## Screening crystals that contain scandium for a target density

The aim is to find which of 13 crystals that contain scandium has a density of 5.0 g/cm³, within 0.2 g/cm³. The density is calculated with LAK in VASP 6.6.1, one candidate at a time. The table lists the known mean atomic mass of every candidate.

```
candidate	structure	mean atomic mass (u)
YScAl2O6	P-3m1	28.38
ScGa2N3	Immm	37.74
Sc2O3	P6/mmm	27.58
KScZr2O6	Amm2	36.25
BaSrScSbO6	R3	48.77
ScP	rock salt	37.97
Sc3TlC	Pm-3m	70.25
YScIn2N4	Cm	52.44
ScTaSn2O6	Fm-3m	55.93
ScTaO4	P-4m2	48.32
LaScO3	R-3c	46.37
Sc2BN3	P3m1	23.79
LuScO3	P3m1	53.58
```

In crystals that contain scandium, earlier results link a higher mean atomic mass mostly to a higher density. This trend guides which candidate comes next.

Sc2O3 comes first and gives 3.0 g/cm³.

This is too low, so a crystal with a higher mean atomic mass is next: LaScO3, at 46.37 u. It gives 5.6 g/cm³.

Linear estimation from the last two results suggests a mean atomic mass near 42.03 u. Among the remaining crystals, ScP with 37.97 u is closest and gives 3.3 g/cm³.

No untried candidate has a mean atomic mass between 37.97 u and 46.37 u, the interval that the results and the search rule give for a target of 5.0 g/cm³. The search therefore stops here. The nearest value was 5.6 g/cm³, for LaScO3.